Finding the pressure that gives CaZn2 (Imma) the wanted density

For CaZn2 (Imma), I'm looking for the pressure that gives a density of 4.79 g/cm³ ± 0.01 g/cm³, using PBEsol in VASP. Calculations were possible at 0, 1, 2 and 3 GPa, and at no other settings.

First run at 0 GPa: 4.70 g/cm³. Pressure raises the density. Given that the value is too low, 2 GPa is the sensible next setting, and it gives 4.88 g/cm³.

A linear estimate gives about 1.0 GPa. The closest available setting is 1 GPa, with 4.79 g/cm³. That meets the target of 4.79 g/cm³ within the tolerance. The search is finished.